**Target density: a search through crystals that contain nitrogen**

The question is which of 8 crystals that contain nitrogen has a density of 5.070 g/cm³, within 0.300 g/cm³. The density is calculated with PET-MAD-S 1.6 in UPET, one candidate at a time.

The table lists the known mean atomic mass of each candidate.

| candidate | structure | mean atomic mass (u) |
|---|---|---|
| Al2GaInN4 | P-4m2 | 37 |
| ScAlIn4N6 | Cm | 51 |
| Y3Sc4N7 | R3m | 39 |
| AlB2PN2 | Imm2 | 18 |
| YAl4Ga3N8 | Pm | 32 |
| ZrHf3N4 | C2/m | 85 |
| ZrWN | P4/nmm | 96 |
| W3Mo5N8 | P-6m2 | 71 |

For crystals that contain nitrogen, earlier results link the mean atomic mass to the density. A higher mean atomic mass mostly means a higher density. Candidates are chosen accordingly. First, ScAlIn4N6 is tried. Its density is 5.897 g/cm³. Too high. The next pick is Y3Sc4N7, whose mean atomic mass is lower, at 39 u. It gives 5.074 g/cm³. The tolerance is met. This crystal is the result of the search.